Searching crystals that contain nickel for one with a wanted Young's modulus

Finding which of the 10 crystals that contain nickel has a Young's modulus of 144 GPa, within 5 GPa, meant calculating the candidates one after the other, which I did with MACE-MPA-0 in MACE. The table below lists the volume per atom of each candidate, taken from earlier calculations.

```
candidate            volume per atom (Å³)
Ti2NiPtSi2 (P2_1/m)                14.167
Zr2TiNiSi4 (Pm)                    15.419
AlCdNi6C2 (P4/mmm)                 11.064
NiCuPdSn (Pmmm)                    14.547
NiRuGe2 (Pmc2_1)                   14.396
MnNiPt (P3m1)                      13.777
CoNi2SiGe5 (Imm2)                  15.331
Fe2CoNi (Pmm2)                     11.542
MnFeNi3Pt3 (P4mm)                  13.406
ZnNiSeS (Cm)                       19.721
```

The choice was guided by earlier results for crystals that contain nickel, where those with a larger volume per atom mostly have a lower Young's modulus.

The first candidate was Zr2TiNiSi4, with a Young's modulus of 104 GPa.

To bring the value up, the next candidate needed a smaller volume per atom, so I took MnFeNi3Pt3 (13.406 Å³), which gave 241 GPa.

A linear estimate from the last two results gives a volume per atom of roughly 14.831 Å³, so I took NiCuPdSn, the nearest of those left at 14.547 Å³, and got 144 GPa.

This is therefore the crystal the search was meant to find, reached after three runs.